A target elastic constant C33 among crystals of space group R-3m that contain antimony

Which of 12 crystals of space group R-3m that contain antimony has an elastic constant C33 of 92.41 GPa, within 10.00 GPa? We calculate the elastic constant C33 for one candidate at a time with MACE-MPA-0 in MACE 0.3.16. Earlier calculations give the volume per atom for every candidate. These values are collected in the following table.

| candidate | volume per atom (Å³) |
|---|---|
| B6Sb | 10.600 |
| Lu2BiSb | 29.004 |
| InFeCo4NiSb | 13.037 |
| Fe2Co4SiSb | 12.128 |
| AuSbO2 | 17.680 |
| InFe2Co4Sb | 13.258 |
| Sb | 32.368 |
| Rb5AuSb2 | 41.468 |
| CaZrSb2 | 28.269 |
| Sn8Sb4Br3Cl | 31.736 |
| HoScSb2 | 27.415 |
| Nb3Sb2 | 20.885 |

Within crystals of space group R-3m that contain antimony, earlier results show that the elastic constant C33 is mostly lower when the volume per atom is larger. Candidates are chosen with this in mind.

First we calculate Nb3Sb2: the elastic constant C33 is 181.92 GPa. This is too high, so the next candidate has a larger volume per atom: CaZrSb2, with 28.269 Å³. It gives 80.72 GPa. The last two results, joined by a straight line, point to a volume per atom near 27.416 Å³. Running HoScSb2, whose volume per atom of 27.415 Å³ is the nearest among those left, gives 100.22 GPa. With this result the target of 92.41 GPa is met, and the search among the crystals is complete.